Search over biaxial strain in the (001) plane for a wanted in-plane stress in HfO2 (P4_2/nmc)

Runs with PBE in CP2K are to find the biaxial strain in the (001) plane at which the in-plane stress of HfO2 (P4_2/nmc) is 4.84 GPa, within 1.00 GPa. Only -2, -1, +1 and +2 % are available as settings.

The first setting, +2 %, gives 10.66 GPa.

The result so far is too high, and more stretching needs more tensile stress. +1 % is therefore next and gives 5.48 GPa. This is within tolerance, and the search ends after two runs.